The task is to find the pressure that gives Ti2V3MoN6 (P3m1) a lattice parameter a of 2.902 Å within 0.002 Å. Each run is a PBE calculation in Quantum ESPRESSO 7.5. Calculations can only be done at 0, 5, 10 and 15 GPa.

Starting at 0 GPa, the result is 2.945 Å. So far the value is too high. The next setting follows from the fact that pressure usually shortens the lattice parameters, which points to 10 GPa. Its result is 2.915 Å. Linearly, the last two runs point to about 14.3 GPa. The nearest setting is 15 GPa, and the calculation there gives 2.901 Å. With this result inside the tolerance, the search is complete after three runs.